The question is which of 12 crystals of space group P4mm that contain oxygen has a density of 7.9 g/cm³. A tolerance of 0.2 g/cm³ is allowed. Each candidate is calculated one at a time with vdW-DF-C09 in SIESTA.

The following table shows the mean atomic mass for each candidate. These values are known in advance.

\begin{tabular}{lr}
\hline
candidate & mean atomic mass (u) \\
\hline
ZrHfPb2O6 & 78.0 \\
CdSn5O6 & 66.8 \\
CdPbO2 & 87.9 \\
GeSnO2 & 55.8 \\
MgSn5O6 & 59.5 \\
MgTiO3 & 24.0 \\
CuSn5O6 & 62.8 \\
ZrSnPb2O6 & 72.0 \\
MgSnO2 & 43.8 \\
ZrNbPb2O6 & 69.5 \\
ZrTiPb2O6 & 64.9 \\
BaTiO3 & 46.6 \\
\hline
\end{tabular}

We limit the rule to crystals of space group P4mm that contain oxygen. For these, earlier results show that a higher mean atomic mass mostly means a higher density. The next candidate is chosen accordingly.

We start with MgSnO2. The result is 4.3 g/cm³.

Too low. The next candidate needs a higher mean atomic mass. We take ZrHfPb2O6, at 78.0 u. The result is 9.1 g/cm³.

A linear estimate asks for a mean atomic mass of about 69.5 u. Of the remaining crystals, ZrNbPb2O6 is nearest, with 69.5 u. This gives 8.3 g/cm³.

The last two results define a straight line. It reaches the target at a mean atomic mass of roughly 65.2 u. The nearest candidate left is ZrTiPb2O6, at 64.9 u, which gives 8.0 g/cm³.

This crystal fits. The search is complete after four runs.